**Zn2HgTe2Se (P3m1): finding the right biaxial strain in the (10-10) plane for a target minimum direct gap**

Goal for Zn2HgTe2Se (P3m1): find the biaxial strain in the (10-10) plane at which its minimum direct gap reaches 0.650 eV, within 0.020 eV. We calculate this with r2SCANh in VASP. The structures used here were relaxed with r2SCAN first. The available settings are limited to 0, +1.5, +3 and +4.5 %, and the answer must be sought among these.

Run 1 at +3 % gives 0.749 eV. Too high so far. To see which direction helps, a second run at +4.5 %: 0.641 eV. That is within the tolerance, so the search stops here after two runs.